**Screening crystals of space group Amm2 for a target minimum direct gap**

I want to find, among 9 crystals of space group Amm2, one with a minimum direct gap of 1.82 eV, within 0.10 eV. I compute the candidates one after another with HSE06 in VASP.

Known values of the formation energy, from earlier calculations, for each candidate:

<table>
<tr><th>candidate</th><th>formation energy (eV/atom)</th></tr>
<tr><td>TlSbF8</td><td>-2.0814</td></tr>
<tr><td>Li8SiSnO8</td><td>-2.2016</td></tr>
<tr><td>ZnSnO3</td><td>-1.3864</td></tr>
<tr><td>B8SbAsP6</td><td>-0.2948</td></tr>
<tr><td>TaTlF8</td><td>-2.6891</td></tr>
<tr><td>Mg3ZnTeSe2S</td><td>-1.1376</td></tr>
<tr><td>NbTlF8</td><td>-2.6363</td></tr>
<tr><td>Ba3PbO4</td><td>-2.2544</td></tr>
<tr><td>VTlF8</td><td>-2.3680</td></tr>
</table>

I guide the choice by a trend seen in earlier results for crystals of space group Amm2: those with a higher formation energy mostly have a smaller minimum direct gap.

I start with NbTlF8. Its minimum direct gap comes out as 4.29 eV. The last value is too high. I continue with Mg3ZnTeSe2S, whose formation energy of -1.1376 eV/atom is higher, and get 1.84 eV. This is the crystal sought. The search is complete.